We look for the pressure at which ScInN2 (P4/mmm) has a lattice parameter a of 3.246 Å. A result within 0.001 Å of this counts as a match. All runs use PBE in VASP 6.6.1. To answer this, we work with a short list of settings: 0, 1.5, 3 and 4.5 GPa. No other settings can be used for the runs.

Our first calculation is at 0 GPa, and the result is 3.255 Å. The value so far is too high. We know that pressure usually shortens the lattice parameters, so the next setting should lie on the side this points to. We try 3 GPa, which gives 3.238 Å. A straight line through the last two runs reaches the target at about 1.6 GPa. The nearest setting available is 1.5 GPa, and it gives 3.246 Å. This is close enough to the target of 3.246 Å, so the search ends after three runs.